In this exercise, the ionisation energy of 8 films with (001) faces is calculated one candidate at a time, using r2SCAN in the unnamed code, until one comes within 0.1 eV of 6.3 eV. Each crystal structure was first relaxed with PBEsol, and the calculations were then performed on the relaxed structures.

From previous calculations we already know the band gap of each candidate. These values are collected in the following table.

```
candidate	crystal structure	film	band gap (eV)
GeTe(001)	P4/nmm	13.3 Å	0.511
NiWO4(001)	P2/c	9.8 Å	1.595
Ti3O5(001)	Cmcm	5.0 Å	1.206
HfGeO4(001)	I4_1/a	10.5 Å	4.426
Hf2SeO3(001)	–	10 Å, Se at the surface	2.644
WPbS4(001)	I4_1/a	15.5 Å	1.024
Hf2SO3(001)	–	10 Å, S at the surface	3.099
Zn2Sn2SO5(001)	–	12 Å, S at the surface	0.653
```

Previous work on films with (001) faces shows that a larger band gap mostly comes with a higher ionisation energy, which gives us a sensible order in which to try the candidates.

The first candidate is HfGeO4(001), whose ionisation energy comes out at 7.9 eV. Since the value is too high, we try Hf2SO3(001), whose band gap is smaller at 3.099 eV. The result is 7.3 eV. A linear estimate from the last two results suggests a band gap of about 0.887 eV. Among those left, WPbS4(001) is nearest, with 1.024 eV. Its result is 6.3 eV. That is within the tolerance, so the search ends here after three runs.